## Finding a crystal of a chosen formation energy among crystals of space group F-43m

A search is made among 14 crystals of space group F-43m for a formation energy of -0.63 eV/atom, within 0.10 eV/atom. One candidate at a time is calculated, with WC in GPAW 26.7.0. The candidates and their mean nearest-neighbour distance, taken from earlier calculations:

\begin{tabular}{lr}
\hline
candidate & mean nearest-neighbour distance (Å) \\
\hline
AlNiCu2 & 2.478 \\
Si5PbN8 & 1.869 \\
HfInIrRu & 2.776 \\
TiSi5N8 & 1.854 \\
HfTlIrRu & 2.798 \\
SiPb6O8 & 2.004 \\
BaCaCoWO6 & 2.109 \\
BaZrSnPbO6 & 2.228 \\
ZrSiO4 & 1.686 \\
TiCu4Ru & 2.499 \\
HfAlIrRu & 2.701 \\
BaSrZnWO6 & 2.120 \\
NiCu2Sn & 2.591 \\
NiCu2Ag & 2.538 \\
\hline
\end{tabular}

Among crystals of space group F-43m, a larger mean nearest-neighbour distance has mostly gone with a higher formation energy in earlier results. The choice is guided by this.

HfAlIrRu is calculated first. Its formation energy comes out as -0.92 eV/atom. Since the last value falls short of the target, a candidate with a larger mean nearest-neighbour distance is chosen. HfTlIrRu (2.798 Å) gives -0.30 eV/atom. A linear estimate from the last two results places the target near a mean nearest-neighbour distance of 2.746 Å. The closest remaining candidate, HfInIrRu at 2.776 Å, gives -0.60 eV/atom. The target of -0.63 eV/atom is met by this crystal. The search is complete after three runs.